Calculations with PBEsol in VASP are used to find the biaxial strain in the (001) plane at which the density of Sr3HfTi2O9 (Cmmm) comes to 6.04 g/cm³, within 0.02 g/cm³. The available runs cover -2, -1, 0, +1 and +2 % and nothing in between.

The search opens at −1 %, where the result is 6.13 g/cm³.

So far the result is too high, and stretching a crystal usually lowers its density. That points the search toward 0 %, where the value becomes 6.04 g/cm³. With the target reached within the tolerance, no further runs are needed. In total the search took two runs.